This section follows a search for the biaxial strain in the (0001) plane at which the volume per atom of V4AlC3 (P6_3/mmc) equals 10.89 Å³ within 0.02 Å³, using CHGNet 0.3.0 in the chgnet package. It is worth keeping in mind that the runs are limited to a fixed set of settings, namely 0, +1.5, +3 and +4.5 %.

We start at 0 % and obtain 10.60 Å³. Our current result is too low. We know from physics that stretching a crystal usually gives it more volume. This points to +1.5 % as the next setting, and the calculation gives 10.74 Å³. From a straight line through the two latest points, the target should lie near +3.1 %. The closest setting available, +3 %, yields 10.90 Å³. This is within the tolerance of the target, so the search ends here.

The table below lists every run described above, in the order in which it was made.

| strain (%) | volume per atom (Å³) |
|---|---|
| 0 | 10.60 |
| 1.5 | 10.74 |
| 3 | 10.90 |